## Which of the crystals of space group P-42_1m has the mean nearest-neighbour distance we need

Which of these 8 crystals of space group P-42_1m has a mean nearest-neighbour distance of 1.9478 Å, to within 0.0200 Å? We work through them one at a time with LDA in SIESTA.

Below is the mean atomic mass of each candidate, known before the search starts.

| candidate | mean atomic mass (u) |
|---|---|
| IrRuO4 | 59.55 |
| Ag4GeSe2S2 | 80.69 |
| TiAg4Se2S2 | 77.93 |
| TiWO4 | 49.28 |
| Ag4SnSe2S2 | 85.81 |
| WO3 | 57.96 |
| HfAg4Se2S2 | 92.45 |
| TiRuO4 | 35.49 |

Among crystals of space group P-42_1m, a higher mean atomic mass mostly goes with a larger mean nearest-neighbour distance, according to earlier results. This tells us where to look first.

We begin with TiAg4Se2S2 and obtain 2.4190 Å. The result is above the target. We move to a lower mean atomic mass and pick TiWO4 (49.28 u), which gives 1.9504 Å. Target reached: TiWO4 comes out at 1.9504 Å, close enough to 1.9478 Å.